The mean nearest-neighbour distance of CoCuAu (P3m1) as a function of pressure

Calculations with PBE in Quantum ESPRESSO 7.5 are used to find the pressure at which the mean nearest-neighbour distance of CoCuAu (P3m1) comes to 2.5508 Å, to within 0.0020 Å. Calculations are available only at 0, 2.5, 5, 7.5 and 10 GPa.

Starting at 0 GPa, the calculation gives 2.5890 Å. Pressure usually brings the atoms closer together, as is known. As the value so far is too high, the search continues with 5 GPa, which produces 2.5633 Å. The last two results, joined by a straight line, point to about 7.4 GPa. The nearest available setting is used, at 7.5 GPa, and gives 2.5516 Å. With this result inside the tolerance, the search is complete after three runs.

For reference, all runs are collected in the table below in chronological order.

| pressure (GPa) | mean nearest-neighbour distance (Å) |
|---|---|
| 0 | 2.5890 |
| 5 | 2.5633 |
| 7.5 | 2.5516 |